At which biaxial strain in its plane does the band gap of GaIn3S4 (single layer) reach 1.809 eV, within 0.020 eV? Calculations with PBEsol in VASP 6.6.1 answer this. The runs are limited to -1, -0.5, 0, +0.5 and +1 %.

A run at 0 % comes first. It gives 1.884 eV. Too high so far. To find the direction, we try +0.5 %. The result is 1.808 eV. This is close enough to the target of 1.809 eV. The search is complete. By interpolation, the value would be exactly 1.809 eV at about +0.493 %.